**Finding the biaxial strain in the (0001) plane that gives Si5Sn3 (R3m) a chosen strain normal to the plane**

The biaxial strain in the (0001) plane is varied until the strain normal to the plane of Si5Sn3 (R3m), calculated with PET-OMat-S in UPET, lies within 0.09 % of −0.36 %. The choice is limited to -2, -1, +1 and +2 %, since runs are possible only there.

The first result, at +2 %, is −0.81 %. The value so far is too low. Since a crystal that is stretched in a plane usually gets thinner across it, the next setting is +1 %, which gives −0.41 %. The result is within the tolerance, and no further run is needed.